The biaxial strain in the (001) plane at which Ba2YCu3O8 (P4/mmm) reaches a given density

To find the biaxial strain in the (001) plane at which Ba2YCu3O8 (P4/mmm) has a density of 6.25 g/cm³ (within 0.01 g/cm³), calculations were run with PET-OMat-S using UPET. The settings covered by the runs are -1, 0, +1 and +2 %. No other settings can be checked with this data.

The first run, at 0 %, gives 6.33 g/cm³. The value so far is too high. Since stretching a crystal usually lowers its density, the next run uses +1 %, which gives 6.25 g/cm³. This meets the target of 6.25 g/cm³ within the tolerance. The search took two runs in total.